SevenNet-l3i5+D3(BJ) calculations in SevenNet 0.13.0, one candidate at a time, are used to find which of 15 crystals of three elements has an elastic constant C33 of 135 GPa to within 10 GPa. The table lists the volume per atom of each candidate, taken from earlier calculations.

```
candidate  structure  volume per atom (Å³)
SnPbBr6         P312                34.706
BiSbTe3          R3m                32.460
ZnSiN2           R3m                10.475
SiSbTe3          R-3                30.673
HfSeS           P3m1                23.010
Zn4CdS5          R3m                20.558
Na3LiS4        P-3m1                19.401
AlIn2N3         P3m1                13.950
Al2AsP         P-4m2                21.372
Rb3Cr2Cl9   P6_3/mmc                26.643
Al5GaN6         P31m                10.580
GaInP2          P3m1                22.778
Al5AsP4          R3m                20.662
GaInSe2       P6_3mc                26.975
Ga2CS            R3m                15.745
```

For crystals of three elements, earlier results link volume per atom and elastic constant C33: where the volume per atom is larger, the elastic constant C33 is mostly lower. This sets the order of the search.

Rb3Cr2Cl9 is calculated first and gives 30 GPa.

The result is too low. Moving to a smaller volume per atom, Zn4CdS5 at 20.558 Å³ gives 129 GPa.

This crystal is the one that was looked for, and the search ends.